## Finding the pressure at which HfN (rock salt) has a given density

The task is to find the pressure at which HfN (rock salt) has a density of 14.58 g/cm³. A deviation of 0.01 g/cm³ is allowed. Each run is a calculation with LDA, done in VASP 6.6.1. The allowed settings are 0, 1.5, 3 and 4.5 GPa. We cannot run a calculation at any other setting.

The first run is at 0 GPa. It gives 14.37 g/cm³. We have a value that is too low. It is known that pressure raises the density. This points to 3 GPa as the next setting. That run gives 14.51 g/cm³. Draw a straight line through the last two results. It meets the target near 4.5 GPa. We run at 4.5 GPa, the closest setting. The result is 14.58 g/cm³. This meets the target of 14.58 g/cm³ within the tolerance. The search took three runs.